**Finding the biaxial strain in the (001) plane that gives La3AlC (Pm-3m) a chosen in-plane stress**

This example asks at which biaxial strain in the (001) plane the in-plane stress of La3AlC (Pm-3m) equals -4.12 GPa, to within 0.60 GPa. We answer it by calculations in UPET 0.3.1 with PET-MAD-S 1.6. Calculations are available only at the following settings: -3, -1.5, +1.5 and +3 %.

Our starting point is +3 %, which gives 3.71 GPa.
The value so far is too high. Since more stretching needs more tensile stress, the next setting should lie on the side this indicates, so we try +1.5 %. It gives 2.02 GPa.
A straight line through the last two runs reaches the target at about -3.9 %. The nearest available setting is -3 %, which gives -5.17 GPa.
One of the runs at -3 % and +1.5 % is above the target and the other below, so -1.5 %, between them, comes next. It gives -2.40 GPa.
Since -3 % and -1.5 % are adjacent settings and their results bracket -4.12 GPa without either being close enough, no setting satisfies the target. The best we can do is -3 %, which gives -5.17 GPa. A straight line through the two results crosses the target near -2.4 %.